Which of 10 crystals that contain cadmium has a minimum direct gap of 2.382 eV, within 0.030 eV? To find out, the minimum direct gap is calculated with r2SCAN in the unnamed plane-wave code for one candidate at a time. Values of the formation energy, known from earlier calculations, are available for all candidates and are gathered below.

| candidate | structure | formation energy (eV/atom) |
|---|---|---|
| Mg2ZnCdSe4 | P3m1 | -1.12 |
| Mg2ZnCdO4 | P3m1 | -2.10 |
| Cd4Se3S | P3m1 | -0.77 |
| Cd5Te2Se2S | R3m | -0.67 |
| Cd2Pb2TeS3 | R3m | -0.54 |
| Cd6Se5S | P3m1 | -0.77 |
| Ba2CdSe2F2 | P-4m2 | -2.70 |
| Cd2TeSe | I-42d | -0.66 |
| Al4CdAs4Te | R3m | -0.55 |
| Mg2Zn3CdO6 | Cm | -1.95 |

Among crystals that contain cadmium, a higher formation energy has mostly gone together with a smaller minimum direct gap in earlier results, and the search makes use of this. Calculated first, Cd2Pb2TeS3 has a minimum direct gap of 1.104 eV. This is too low, so a crystal with a lower formation energy comes next: Ba2CdSe2F2, with -2.70 eV/atom. It gives 2.390 eV. Here the target of 2.382 eV is met, and the crystal in question has been found after two runs.